## Finding the pressure that gives SiGe (P3m1) a chosen density

Below, the pressure is varied for SiGe (P3m1) until its density lies within 0.01 g/cm³ of 3.85 g/cm³. The calculations were done in the unnamed code with B3LYP. Calculations are available only at the following settings: 0, 1.5, 3, 4.5 and 6 GPa.

We start at 0 GPa, which gives 3.78 g/cm³. Given that the value is too low and that pressure raises the density, the appropriate next setting is 3 GPa. It yields 3.92 g/cm³.

A straight line through the two latest points meets the target at roughly 1.5 GPa, so the next run is at the nearest available setting, 1.5 GPa. It yields 3.85 g/cm³. That is close enough to the target of 3.85 g/cm³, and the search ends after three runs.